# Finding the biaxial strain in the (0001) plane that gives GaCuO2 (P6_3/mmc) a chosen band gap

We want the band gap of GaCuO2 (P6_3/mmc) to come to 0.68 eV, within 0.01 eV, and ask which biaxial strain in the (0001) plane achieves this. The answer comes from PBE calculations in VASP 6.6.1. We can carry out runs at -0.8, 0, +0.8 and +1.6 % and at no other settings.

Starting at 0 %, we find 0.76 eV.
We are above the target, and one run cannot show the way. A second run, at +1.6 %, gives 0.68 eV.
We have our answer: +1.6 %, giving 0.68 eV. It took two runs to get there.